Here's a search for the biaxial strain in the (001) plane at which Pd2SiGe (P2_1) has an in-plane stress of 1.355 GPa (tolerance 0.300 GPa). All runs are PBEsol, done in VASP. Keep in mind that runs are only possible at -2.4, -1.2, +1.2 and +2.4 %, so the answer has to be one of those settings.

Starting at -1.2 %, the result is -1.079 GPa. The current value is too low, and more stretching needs more tensile stress. That makes +1.2 % the sensible next step. It gave 1.560 GPa. That sits within the tolerance of the target, so no further runs are needed. Total: two runs. Between the calculated settings, interpolation puts exactly 1.355 GPa at around +1.01 %.